At which pressure does the density of As (Cmce) come to 5.73 g/cm³, within 0.01 g/cm³? We answer this with calculations using LDA in SIESTA. Runs are possible only at 0, 0.5, 1 and 2 GPa, and the search therefore stays within this set.

The first run, at 1 GPa, gives 5.82 g/cm³. The current value is too high. Since pressure raises the density, the search moves to 0.5 GPa, which gives 5.76 g/cm³. The last step goes the right way but not far enough, so we continue to 0 GPa. It gives 5.69 g/cm³. The search ends without a match. Settings 0 GPa and 0.5 GPa sit next to each other and their results enclose 5.73 g/cm³, yet both miss the tolerance. The nearer one is 0.5 GPa at 5.76 g/cm³. Interpolating linearly between them gives roughly 0.29 GPa.

The table below lists all runs described above, in the order in which we make them.

| pressure (GPa) | density (g/cm³) |
|---|---|
| 1 | 5.82 |
| 0.5 | 5.76 |
| 0 | 5.69 |